At which pressure does the lattice parameter b of ZrHf2SiO8 (Cm) come to 3.210 Å, within 0.001 Å? We answer this with PET-OMat-S runs in UPET. We can run the calculations only at 0, 2.5, 5, 7.5 and 10 GPa.

At 0 GPa the calculation returns 3.213 Å. We know that pressure usually shortens the lattice parameters. With the value too high, the next setting is 5 GPa, and it returns 3.201 Å.

The target lies between the results at 0 GPa and 5 GPa, so we run next at 2.5 GPa, between them. It gives 3.210 Å. This meets the target of 3.210 Å, so no further runs are needed.